The aim is to find, among 15 crystals that contain germanium, one with a shear modulus of 77 GPa to within 3 GPa. Candidates are calculated one after another using PBE in CP2K.

Known from earlier calculations, the volume per atom of the candidates is as follows.

| candidate | volume per atom (Å³) |
|---|---|
| Si5GeSn2 (Pmm2) | 24.39 |
| SiGe3 (P-6m2) | 22.98 |
| GePb2C (R3m) | 26.64 |
| SiGe2Pb (F-43m) | 27.33 |
| HfSiGeSnO8 (Cmm2) | 10.77 |
| HfGeO3 (cubic perovskite) | 13.57 |
| GeC (rock salt) | 10.83 |
| SiGe9 (R3m) | 23.74 |
| Si2GeSn (Fmm2) | 26.33 |
| Si5GeSn2 (Pm) | 24.44 |
| Ge3C5 (P-43m) | 10.46 |
| Ge3Sn (P-6m2) | 27.14 |
| HfGeN2 (P4/mmm) | 11.95 |
| Ni3Ge (Cu3Au type) | 11.61 |
| HfZn2GeO6 (R3) | 10.86 |

Previous results show a trend within crystals that contain germanium: a larger volume per atom mostly goes with a lower shear modulus. The search uses this to choose. Calculation begins with Si2GeSn, which gives 32 GPa. The value is below the target. Moving to a smaller volume per atom, the search turns to HfGeO3 (13.57 Å³), which gives 79 GPa. This crystal is therefore the one sought, and the search ends.